# Choosing the biaxial strain in the (010) plane for a set volume per atom in Sc3AlGaN5 (Imm2)

The question is which biaxial strain in the (010) plane brings the volume per atom of Sc3AlGaN5 (Imm2) to 10.660 Å³ within 0.010 Å³. It is answered by runs with MACE-MPA-0 in MACE 0.3.16. Results can be obtained at 0, +0.75, +1.5 and +2.25 % only.

The first run is at 0 % and gives 10.566 Å³. So far the value is too low. It is known that stretching a crystal usually gives it more volume. This points to +1.5 % as the next setting. The result is 10.759 Å³. A linear estimate from the last two runs puts the target at about +0.73 %. The closest setting on offer is +0.75 %. It gives 10.662 Å³. The result is close enough to the target. No further runs are needed.